### Finding the share of Al replaced by Ga that gives AlAgTeSe (I2_12_12_1) a target band gap

Using PBEsol in GPAW, the share of Al replaced by Ga was adjusted from run to run to bring the band gap of AlAgTeSe (I2_12_12_1) to 0.72 eV, within 0.04 eV. The available settings are limited to 0, 25, 50, 75 and 100 %.

A first calculation at 50 % returns 0.60 eV.

This is too low, and a single run does not show which direction to take, so a second run is made at 100 %. It gives 0.24 eV.

The last two runs, joined by a straight line, point to about 33 %. Taking the nearest available setting, 25 %, gives 0.73 eV.

That lies close enough to 0.72 eV, and the search stops after three runs.